Which of 9 crystals of three elements has an effective electron mass of 0.277 mₑ, within 0.010 mₑ? Calculations with SCAN in VASP are run for one candidate at a time. The starting point is the band gap of each candidate, taken from earlier calculations. The table lists them.

| candidate | structure | band gap (eV) |
|---|---|---|
| AlIn5N6 | P31m | 0.6 |
| TiSiO4 | F-43m | 4.6 |
| MgSiP2 | I-42d | 1.6 |
| ThPtSn | half-Heusler | 0.8 |
| Al3InO6 | R3 | 4.4 |
| Pb4Se3S | P-6m2 | 1.3 |
| MgCd2S3 | Imm2 | 2.2 |
| HfPbO3 | cubic perovskite | 2.8 |
| ScIn5N6 | P31m | 0.9 |

Among crystals of three elements, the band gap and the effective electron mass mostly rise together, according to earlier results. The search uses this relation. For the first candidate, Al3InO6, the effective electron mass is 0.388 mₑ. The value exceeds the target, so the search moves to a smaller band gap. The next candidate, HfPbO3, has 2.8 eV. It yields 0.280 mₑ. At 0.280 mₑ, the value for HfPbO3 is close enough to 0.277 mₑ. The search is complete after two runs.